# Screening crystals that contain magnesium for a target elastic constant C11

The target is an elastic constant C11 of 212.89 GPa within 5.00 GPa. Candidates are 11 crystals that contain magnesium, calculated successively with PBEsol in VASP 6.6.1.

The volume per atom of each candidate is known from earlier calculations, as listed below.

```
candidate,volume per atom (Å³)
MgZnCd2O4 (R3m),13.950
MgCdS2 (P3m1),23.689
MgHgS2 (P6_3mc),23.996
MgZn2CdO4 (R3m),12.840
Mg2GeO4 (P-3m1),11.009
Mg2SeS (R3m),24.275
MgTi2O4 (spinel),10.700
MgZn2BeTe4 (P3m1),27.738
MgCuP (P4/nmm),14.787
MgZn2O3 (P3m1),11.863
MgZn5Se6 (P3m1),22.998
```

Guided by earlier results, in which crystals that contain magnesium with a larger volume per atom mostly show a lower elastic constant C11, the search proceeds accordingly.

First, MgZn5Se6 is calculated: 98.75 GPa.

Too low. A smaller volume per atom is needed, so MgTi2O4 (volume per atom 10.700 Å³) is calculated, giving 243.54 GPa.

The linear estimate is a volume per atom of about 13.303 Å³. MgZn2CdO4, whose volume per atom is 12.840 Å³, comes nearest and gives 174.90 GPa.

A straight line through the last two results puts the target at a volume per atom of about 11.656 Å³. Of the remaining candidates, MgZn2O3 (11.863 Å³) comes nearest and gives 216.31 GPa.

This crystal is the one sought, and the search ends.